For Al5GaN6 (Cm), I searched for the strain along [001] under uniaxial stress that sets its band gap to 3.455 eV, within 0.007 eV, using PBE in Quantum ESPRESSO 7.5. Only the following settings could be computed: -1, 0, +1 and +2 %.

I started at +1 % and got 3.520 eV. The result is too high, and I do not yet know which way to turn. At +2 %, I get 3.456 eV. That is close enough to the target of 3.455 eV, so the search ends after two runs.